At which thickness of a film with (10-10) faces does the mean nearest-neighbour distance of InTe (NiAs type) reach 2.999 Å, within 0.005 Å? I answer this with PBE calculations in GPAW. The available settings are 3.7, 7.5, 11.2 and 15 Å, and I have no runs between them.

The first run, at 11.2 Å, gives 3.069 Å.

This is above the target, and one run does not show which way to move. A second run at 7.5 Å gives 3.068 Å.

The last step helped but not enough, so I go on to 3.7 Å, which gives 2.998 Å.

It meets the target of 2.999 Å within the tolerance, so I made no further runs.